This page records a search among 13 crystals of two elements for a maximum zone-centre phonon frequency without LO shift of 800.64 cm⁻¹ (tolerance 10.00 cm⁻¹). Each candidate was calculated individually with optB86b-vdW as implemented in VASP 6.6.1. The following table lists the mean nearest-neighbour distance of each candidate, taken from earlier calculations.

\begin{tabular}{lrr}
\hline
candidate & structure & mean nearest-neighbour distance (Å) \\
\hline
In2Sn & antifluorite & 3.114 \\
SiSn & Pmma & 2.524 \\
WS2 & P6\_3/mmc & 2.415 \\
Pt2Si & antifluorite & 2.477 \\
HfO2 & rutile & 2.084 \\
WSe2 & P6\_3/mmc & 2.546 \\
YMg & CsCl type & 3.265 \\
GaAs & zinc blende & 2.471 \\
NbTe2 & CdI2 type & 2.804 \\
ZnAu & CsCl type & 2.737 \\
YRh & CsCl type & 2.946 \\
ZnFe & CsCl type & 2.510 \\
PtS2 & CdI2 type & 2.403 \\
\hline
\end{tabular}

The selection is guided by earlier results for crystals of two elements: in these, a larger mean nearest-neighbour distance mostly goes with a lower maximum zone-centre phonon frequency without LO shift. The search begins with YRh, which gives 146.52 cm⁻¹. The next candidate is HfO2, selected for its smaller mean nearest-neighbour distance of 2.084 Å, since the previous value was too low. Its result is 794.89 cm⁻¹. This crystal meets the target within the tolerance and is the one sought.